**Screening of crystals of space group Imm2 by minimum optical phonon frequency**

Which of 10 crystals of space group Imm2 has a minimum optical phonon frequency of 36.45 cm⁻¹, within 4.00 cm⁻¹? Candidates were calculated one at a time with MACE-MPA-0 in MACE. Values of the bulk modulus from earlier calculations are given below for all candidates.

| candidate | bulk modulus (GPa) |
|---|---|
| TaNbP2 | 207 |
| WMo3C4 | 394 |
| YZrFe2Co2 | 117 |
| CeZnCu | 66 |
| GaIn4AsP4 | 66 |
| Al5As4P | 87 |
| Si2GeSnO8 | 230 |
| Cr3MoN2 | 200 |
| B3PN2 | 200 |
| AlGaInP3 | 83 |

Earlier results for crystals of space group Imm2 showed that those with a higher bulk modulus mostly had a higher minimum optical phonon frequency. This guided the choice of candidates.

The search began with Cr3MoN2, which gave 94.50 cm⁻¹. Since the value exceeded the target, YZrFe2Co2, with its lower bulk modulus of 117 GPa, was taken next, giving 115.56 cm⁻¹. Against the rule of thumb, YZrFe2Co2 took the result further from the target. The bulk modulus was clearly not the only factor, and the search continued. Being too high, the result pointed to a lower bulk modulus. CeZnCu (66 GPa) was calculated next and gave 33.74 cm⁻¹. This was the crystal that was sought, and the search stopped after three runs.